## Target volume per atom for TaP (I4_1md) through adjustment of the biaxial strain in the (100) plane

The question here is at which biaxial strain in the (100) plane the volume per atom of TaP (I4_1md) reaches 15.519 Å³, within 0.060 Å³. We answer it with r2SCAN calculations in VASP. The choice is limited to -3, -1.5, 0, +1.5 and +3 %. Runs at other settings are not possible.

The first run, at 0 %, gives 15.760 Å³.

The result so far is too high, and stretching a crystal usually gives it more volume. On that basis the search continues with -3 %, which returns 15.231 Å³.

Following a straight line through the last two runs leads to roughly -1.4 %. The closest available setting, -1.5 %, yields 15.491 Å³.

That is close enough to the target of 15.519 Å³, and the search stops after three runs.